Using PBE in VASP 6.6.1, we look for the biaxial strain in the (0001) plane that brings the mean nearest-neighbour distance of CdHgTeSe (R3m) to 2.777 Å, allowing a tolerance of 0.002 Å. Calculations are available only at the following settings: 0, +1, +2 and +3 %.

The search opens with a run at 0 %, which gives 2.752 Å. The current value is too low, and the physics offers a clear guide here: stretching a crystal usually moves its atoms apart. Following this, the search turns to +2 %, where the value is 2.771 Å. The last two runs, joined by a straight line, point to roughly +2.6 %. At +3 %, the closest setting available, the value is 2.781 Å. No available setting meets the target of 2.777 Å within the tolerance. The results for the neighbouring settings +2 % and +3 % bracket it, but both miss. Of the two, +3 % comes closest, giving 2.781 Å, and linear interpolation places the target at roughly +2.6 %.